Goal: a volume per atom of 16.43 Å³ (within 0.06 Å³) for Ta3As5 (Pmmm), to be reached by adjusting the pressure. All runs used PBE in VASP. Runs were possible only at 0, 4, 8 and 12 GPa.

First run at 0 GPa: 17.29 Å³.

Since the value was too high and pressure lowers the volume per atom, the setting was moved to 4 GPa. That run gave 16.83 Å³.

From a straight line through the last two points, the target lay at about 7.5 GPa. At 8 GPa, the nearest available setting, the result was 16.43 Å³.

That met the target within the tolerance. The search was closed after three runs.

The full list of runs, in order of execution, is given below.

| pressure (GPa) | volume per atom (Å³) |
|---|---|
| 0 | 17.29 |
| 4 | 16.83 |
| 8 | 16.43 |